**Using the biaxial strain in the (0001) plane to bring the maximum zone-centre phonon frequency without LO shift of W2Te2SeS (P3m1) to a chosen value**

The question was at which biaxial strain in the (0001) plane the maximum zone-centre phonon frequency without LO shift of W2Te2SeS (P3m1) would reach 370.28 cm⁻¹, within 1.00 cm⁻¹, and we answered it with rev-vdW-DF2 calculations in VASP. Only the settings -3, -1.5, 0, +1.5 and +3 % are admissible for the calculations.

We opened with a run at 0 %. It returned 381.75 cm⁻¹. The value so far was too high. One point could not tell us the direction, so a second run at -1.5 % was needed, and it gave 388.66 cm⁻¹. A straight line through the last two runs reached the target at about +2.5 %. The nearest setting available was +3 %, and it gave 367.45 cm⁻¹. Between 0 % and +3 % the result crossed the target, so +1.5 % came next. That run gave 374.70 cm⁻¹. We ran out of settings without a match. The neighbouring settings +1.5 % and +3 % bracketed 370.28 cm⁻¹, yet both results missed the tolerance. Of the two, +3 % came closest, at 367.45 cm⁻¹. Drawing a straight line between them put the target at roughly +2.4 %.